**Determination of the biaxial strain in the (100) plane at which NaSb (P2_1/c) attains a prescribed mean nearest-neighbour distance**

At which biaxial strain in the (100) plane does the mean nearest-neighbour distance of NaSb (P2_1/c) come to 3.0008 Å, within 0.0030 Å? Calculations with PET-MAD-S 1.6+D3(BJ), carried out in UPET 0.3.1, are used to answer this. Calculations can be carried out only at the following settings: -2.4, -1.6, -0.8 and 0 %.

At −2.4 %, the first calculation yields 2.9786 Å. It is known that stretching a crystal usually moves its atoms apart. As the value so far is too low, the next setting lies on the side this indicates, and the run at −1.6 % gives 2.9943 Å. The last step went in the right direction but not far enough, so the next run is made further on, at −0.8 %. It gives 3.0100 Å. Since −1.6 % and −0.8 % are adjacent settings whose results enclose the target of 3.0008 Å, and neither lies within the tolerance, no suitable setting exists. The best available is −1.6 %, giving 2.9943 Å. A linear estimate between the two results puts the target at about −1.27 %.